Finding the biaxial strain in the (0001) plane that gives Si3N4 (P6_3/m) a target mean nearest-neighbour distance

At which biaxial strain in the (0001) plane does the mean nearest-neighbour distance of Si3N4 (P6_3/m) reach 1.720 Å, within 0.002 Å? Calculations with MACE-MPA-0+D3(BJ) in MACE answer this. Calculations are available only at the following settings: -2.4, -1.2, 0, +1.2 and +2.4 %.

The first run, at −2.4 %, gives 1.707 Å.
So far the result is too low. It is known that stretching a crystal usually moves its atoms apart. The search therefore continues with −1.2 % and obtains 1.719 Å.
Here the result meets the tolerance, and the search ends.